The biaxial strain in the (001) plane at which the density of InAlSb2 (P-4m2) equals 4.86 g/cm³ within 0.01 g/cm³ is sought. Calculations are carried out with PBE in VASP. Calculations can be performed only at -2.25, -1.5, -0.75 and 0 %.

A first calculation at 0 % yields 4.82 g/cm³.

So far the result is too low. It is known that stretching a crystal usually lowers its density. The search is therefore moved to -0.75 %, and 4.86 g/cm³ is obtained.

This result is accepted as within the tolerance, and the search is concluded.